Finding the biaxial strain in the (001) plane that gives V4Pd5Pt3 (C2) a target mean nearest-neighbour distance

The search looks for the biaxial strain in the (001) plane that brings the mean nearest-neighbour distance of V4Pd5Pt3 (C2) to 2.6187 Å within 0.0020 Å, using PBEsol calculations in GPAW 26.7.0. Calculations can be run at 0, +1.5, +3 and +4.5 % and at no other settings.

At 0 %, the first calculation gives 2.6540 Å. The value from the first run, made at an end of the range, is too high. The settings left all lie on one side. The next run uses +3 % and yields 2.6346 Å.

The last two runs give a linear estimate of about +5.5 %, so the next run is at +4.5 %, the nearest available setting. It gives 2.6189 Å. That is close enough to 2.6187 Å, and no further runs are made.